The question was at which biaxial strain in the (001) plane the density of Mg2TiO4 (P4_122) reached 3.483 g/cm³, within 0.009 g/cm³. It was answered with rigid-ion Morse calculations in LAMMPS. Runs were available for -4.5, -3, -1.5 and 0 %, and only for these.

A first run was made at 0 %. It gave 3.466 g/cm³.
It is known that stretching a crystal usually lowers its density. With the value too low, -1.5 % was chosen next and gave 3.509 g/cm³.
Neither -1.5 % nor 0 % gave a result within the tolerance, although the target of 3.483 g/cm³ lay between their results and no available setting lay between them. The closest result was 3.466 g/cm³, for 0 %. A straight line between the two results reached the target at about -0.6 %.